# Steering YFe2 (cubic Laves) towards a target density through the biaxial strain in the (111) plane

We set out to find which biaxial strain in the (111) plane gives YFe2 (cubic Laves) a density of 7.331 g/cm³, within 0.020 g/cm³, by calculating with PBE in GPAW 26.7.0. Any answer has to come from a short list, since runs are available at -4.5, -3, -1.5 and 0 % and nowhere in between.

The opening run is made at 0 % and returns 6.925 g/cm³. At this point the value is too low. It is well established that stretching a crystal usually lowers its density, so -3 % is the sensible next step. It gives 7.181 g/cm³.

The linear estimate from the two latest runs is about -4.8 %. Running at -4.5 %, the nearest possible setting, gives 7.319 g/cm³. This falls within the tolerance of the target, and the search ends after three runs.